### Finding a target volume per atom among crystals that contain germanium

Target: a volume per atom of 25.9 Å³ ± 0.7 Å³, among 9 crystals that contain germanium. Each volume per atom is calculated individually with CHGNet 0.3.0 in the chgnet package.

The table below lists the known mean atomic mass for every candidate.

| candidate | mean atomic mass (u) |
|---|---|
| MnGeO3 (R-3) | 35.1 |
| SiGe7 (P-43m) | 67.1 |
| HfGe (zinc blende) | 125.6 |
| BaMnGe (P4/nmm) | 88.3 |
| SiGeO4 (I4_1/amd) | 27.5 |
| CaTi2GeO6 (Fm-3m) | 30.4 |
| SrNi2Ge2 (I4/mmm) | 70.1 |
| Hf2GeO6 (C222) | 58.4 |
| TiSiGe (F222) | 49.5 |

In earlier results for crystals that contain germanium, the volume per atom is mostly larger where the mean atomic mass is higher. The search relies on this within these crystals.

First, MnGeO3 is calculated, giving a volume per atom of 10.9 Å³. Too low. The next candidate, BaMnGe, has a higher mean atomic mass of 88.3 u and gives 30.5 Å³. From a linear estimate, the target lies at a mean atomic mass of about 75.8 u. Among the candidates left, SrNi2Ge2 is closest with 70.1 u, giving 17.8 Å³. No untried candidate has a mean atomic mass between 70.1 u and 88.3 u, which is where the results and the search rule place the wanted crystal. The search therefore stops after three runs. Of all results, the one for BaMnGe came closest, at 30.5 Å³.